We search 10 films that contain lutetium for a surface energy of 0.4 J/m², within 0.1 J/m². The calculations use MACE-MPA-0 in MACE 0.3.16. One candidate is done at a time. The table lists the mean nearest-neighbour distance of each candidate. The values come from earlier calculations.

| candidate | crystal structure | film | mean nearest-neighbour distance (Å) |
|---|---|---|---|
| Lu2Si3N4O3(100) | P-42_1m | 3.8 Å | 1.77 |
| LuTaO4(001) | P2/c | 7.9 Å | 1.95 |
| LuCoCuP2(100) | I-4m2 | 5.6 Å | 2.35 |
| LuB2(11-20) | P6/mmm | 11.3 Å | 2.05 |
| LuBi(001) | rock salt | 15.3 Å | 3.06 |
| LuS(110) | rock salt | 7.5 Å | 2.69 |
| NaLuO2(001) | I4_1/amd | 7.5 Å | 2.21 |
| LuNbO4(001) | P2_1 | 16.0 Å | 2.03 |
| LuScO3(001) | C2/m | 5.9 Å | 2.09 |
| LuRuB4(010) | Pbam | 11.4 Å | 1.95 |

Earlier data on films that contain lutetium help here. Those with a larger mean nearest-neighbour distance tend to have a lower surface energy. So the mean nearest-neighbour distance points to the next candidate. LuScO3(001) is calculated first. It gives 0.8 J/m². Since the result is too high, the next candidate has a larger mean nearest-neighbour distance. This is LuCoCuP2(100), with 2.35 Å. Its result: 1.3 J/m². With LuCoCuP2(100) the result got worse, not better. So the mean nearest-neighbour distance is not the whole story. The search continues. Since the result is too high, the next candidate has a larger mean nearest-neighbour distance. This is LuS(110), with 2.69 Å. Its result: 0.9 J/m². The last result is too high. So a crystal with a larger mean nearest-neighbour distance is next: LuBi(001), with 3.06 Å. It gives 0.4 J/m². This meets the target: LuBi(001), with 0.4 J/m². It took four runs.